Solving for strain along [110] under uniaxial stress at a prescribed transverse strain of InSb (zinc blende)

Task: find the strain along [110] under uniaxial stress at which InSb (zinc blende) has a transverse strain of -0.456 % (tolerance 0.060 %). Method: MACE-MPA-0, in MACE 0.3.16. Given: calculations can be carried out at -2, -1, +1 and +2 % and at no intermediate or further setting.

Starting at -1 %: 0.303 %. Result so far: too high. Known relation: a crystal that is stretched in one direction usually shrinks across it. Next setting accordingly: +1 %. Value: -0.315 %.

Right direction, too short. Next run at +2 %: -0.638 %. The target -0.456 % falls between the results for +1 % and +2 %, which are adjacent settings. Both miss the tolerance. Closest: +1 %, at -0.315 %. A straight line between the two results crosses the target near +1.4 %.